### Screening crystals that contain tungsten for a target formation energy

The task is to find, among 10 crystals that contain tungsten, one whose formation energy is -0.789 eV/atom, within 0.030 eV/atom. I calculate candidates one by one with optB88-vdW in CP2K.

From earlier calculations, the candidates have the following values of mean nearest-neighbour distance.

| candidate | mean nearest-neighbour distance (Å) |
|---|---|
| WMo3Te8 (Imm2) | 2.7688 |
| Ta2W3Mo (Cmm2) | 2.7504 |
| TaNbW2S8 (P1) | 2.4363 |
| Nb2W3 (I4/mmm) | 2.7820 |
| Ta2NbW3 (Cmm2) | 2.7644 |
| TaReW2S8 (P2/m) | 2.4375 |
| TiW3 (Ama2) | 2.6034 |
| HfW2CN2 (P3m1) | 2.1742 |
| HfWSe4 (Cm) | 2.6033 |
| TiAlWC (P-3m1) | 2.2854 |

I let earlier results for crystals that contain tungsten guide the choice. In those, the formation energy is mostly higher where the mean nearest-neighbour distance is larger. TaNbW2S8 goes first, at -1.199 eV/atom. The result falls short, so a crystal with a larger mean nearest-neighbour distance comes next. For TiW3 (2.6034 Å) I get 0.050 eV/atom. The linear estimate from the last two results points to a mean nearest-neighbour distance of about 2.4912 Å. TaReW2S8 is nearest among those left, with 2.4375 Å, and comes out at -0.807 eV/atom. It falls within the tolerance, so this crystal is the one, found after three runs.